Which of 11 crystals of space group P4mm has a band gap of 2.7 eV, within 0.1 eV? We answer this by calculating the band gap with vdW-DF-C09 in SIESTA, one candidate after the other.

Earlier calculations give the formation energy of each candidate, listed in the table below.

\begin{tabular}{lr}
\hline
candidate & formation energy (eV/atom) \\
\hline
HfTiPb2O6 & -2.7151 \\
Sr2ZrTiO6 & -3.5993 \\
TiSnPb2O6 & -2.0758 \\
MgSn5O6 & -1.6658 \\
CdSn5O6 & -1.3964 \\
MgSnO2 & -1.9729 \\
MgTiO3 & -3.0188 \\
ZrHfPb2O6 & -2.7796 \\
Ba2ZrTiO6 & -3.6228 \\
CuSn5O6 & -1.3508 \\
ZrNbPb2O6 & -2.4888 \\
\hline
\end{tabular}

Earlier results for crystals of space group P4mm show that those with a higher formation energy mostly have a smaller band gap. This guides which candidate to try next. The search begins with CdSn5O6, whose band gap is 0.3 eV. The result is below the target. We move to a crystal with a lower formation energy, MgTiO3 at -3.0188 eV/atom, and obtain 2.7 eV. Since this matches 2.7 eV within the tolerance, the search ends with this crystal.